**Tuning the lattice parameter a of Al2GaAsP2 (I-4m2) by share of Al replaced by Pb**

Goal: find the share of Al replaced by Pb at which the lattice parameter a of Al2GaAsP2 (I-4m2) reaches 3.98 Å, within 0.01 Å. Calculated with PBEsol in the unnamed plane-wave code. Settings are limited to 0, 5.56, 10 and 25 %. Other values cannot be run.

First run at 10 %: 3.94 Å. Too low. One run does not show which way to go. Second run at 5.56 %: 3.93 Å. A line through the last two points hits the target near 27.8 %. Closest option is 25 %. Got 3.98 Å. This meets the target of 3.98 Å. Done after three runs.